# Finding the strain along [0001] under uniaxial stress that gives CdS (wurtzite) a chosen uniaxial stress

Suppose we need the uniaxial stress of CdS (wurtzite) to be -0.6 GPa, within 0.1 GPa. We find the strain along [0001] under uniaxial stress that achieves this by calculating with r2SCAN+D3(BJ)-ATM in the unnamed code at one setting after another. Runs were not possible at arbitrary settings. We could use -2, -1, +1 and +2 % and no others.

The first run, at -2 %, gives -1.2 GPa. The result so far is too low. Since more stretching needs more tensile stress, the next setting should lie on the side that corrects this, so we ran -1 %, which gave -0.6 GPa. That is what we were looking for. The run at -1 % gives -0.6 GPa, and the search is finished after two runs.